## Strain along the line at right angles to a shortest lattice vector under uniaxial stress as a route to a target minimum direct gap in ScSb3Te4Se2 (single layer)

The question here is the strain along the line at right angles to a shortest lattice vector under uniaxial stress at which ScSb3Te4Se2 (single layer) attains a minimum direct gap of 0.82 eV, within 0.01 eV, and it is answered by calculations with PBE in CP2K. Runs could be performed at 0, +1.2, +2.4 and +4.8 % and at no other settings.

To begin with, a run at 0 % gives 0.99 eV. With the first run placed at the extreme end of the range and its result too high, the search could only move in one direction. +2.4 % was therefore tried next, giving 0.90 eV. On a straight line through the two latest results, the target falls at about +4.5 %, and the run at +4.8 %, the nearest available setting, gives 0.82 eV. The result falls within the tolerance, which concluded the search.